For Zn2CdO3 (Imm2), a mean nearest-neighbour distance of 1.9845 Å is wanted, within 0.0030 Å. The thickness of a film with (010) faces that gives it is found from PBE calculations in GPAW 26.7.0. Runs are possible only at 5.1, 10.2, 15.3 and 20.4 Å.

The starting point is 5.1 Å. There, 1.9444 Å is found.

Too low a value was returned by the first run. That run had been made at an extreme setting. For this reason the remaining candidates all lie on one side, and 10.2 Å is taken next. The result is 1.9843 Å. The tolerance is met, so no further runs are needed.